**Finding a crystal with a wanted band gap among crystals that contain gallium**

Among 12 crystals that contain gallium, I looked for one with a band gap of 1.1 eV, within 0.1 eV, calculating the band gap with GLLB-SC in GPAW for one candidate at a time. All structures had first been relaxed with PBE, and the calculations were made on those. For all candidates the mean atomic mass was already available, as follows:

```
candidate,structure,mean atomic mass (u)
GaInO3,R3c,47
ZnGa2S4,I-42m,48
AlGa6InN8,Pm,42
ScAl2GaN4,Cm,28
AlGa3In2N6,Cm,46
Sc2AlGaO6,Cm,28
Ga3As2P,Cm,65
Ga2InP3,Cmc2_1,58
GaInSe2,I222,86
AlGa2As2P,Imm2,58
Ga3As2P,P6_3mc,65
Ga6AsP5,C2,54
```

For crystals that contain gallium, earlier results indicate that the band gap is mostly smaller where the mean atomic mass is higher. The choice of candidates followed this.

The first calculation, for GaInO3, gave 3.3 eV.

This value is too high. A higher mean atomic mass was called for, so I chose Ga3As2P (Cm), at 65 u, which gave 1.2 eV.

That result identifies the crystal I was looking for, and no further candidates were examined.